## Finding the strain along [010] under uniaxial stress that gives Cs2TeSe2 (Cmc2_1) a chosen volume per atom

We want to know at which strain along [010] under uniaxial stress the volume per atom of Cs2TeSe2 (Cmc2_1) comes to 41.562 Å³, allowing a deviation of 0.020 Å³. Calculations with PBE in VASP 6.6.1 give the answer. Keep in mind that the settings are fixed in advance. Only -0.8, 0, +0.8 and +1.6 % can be used.

A first calculation at 0 % yields 41.430 Å³. At this point the value is too low. It is known that stretching a crystal usually gives it more volume, so the search moves to +1.6 %. The result there is 41.702 Å³. From the last two runs, a linear estimate gives about +0.78 %. The run at +0.8 %, the nearest setting available, yields 41.563 Å³. That is close enough to 41.562 Å³, and no further runs are needed.